### Selection of a crystal by formation energy from crystals that contain aluminium

The aim was to find which of 9 crystals that contain aluminium had a formation energy of -1.24 eV/atom, within 0.04 eV/atom. The formation energy was calculated with PBEsol in the unnamed code, one candidate at a time. Values of the volume per atom, taken from earlier calculations, were available for all candidates and are listed below.

```
candidate   structure  volume per atom (Å³)
Ti2Al5Mo       P4/mmm                 15.32
AlAu             R-3m                 16.57
AlGa4Sb5          R3m                 28.66
Al3GaInBP6         Cm                 19.46
Hf2Ti2AlN5       Imm2                 10.12
Al3Ga5N8        I-4m2                 11.03
Sc2AlBN4           Cm                 11.01
Al5As4P            Cm                 22.34
NbAlC2           P3m1                 12.25
```

In earlier results for crystals that contain aluminium, those with a larger volume per atom had mostly shown a higher formation energy. The candidates were selected on this basis. Calculation began with AlAu, whose formation energy came out at -0.32 eV/atom. This was too high, so a crystal with a smaller volume per atom came next: Hf2Ti2AlN5, with 10.12 Å³. It gave -1.70 eV/atom. A linear estimate through the last two results suggested a volume per atom near 12.27 Å³. The nearest remaining candidate, NbAlC2 at 12.25 Å³, yielded 0.04 eV/atom. A linear estimate from the last two results placed the target near a volume per atom of 10.68 Å³. The closest remaining candidate was Sc2AlBN4, at 11.01 Å³, which gave -1.24 eV/atom. This was the crystal that had been looked for, and the search ended.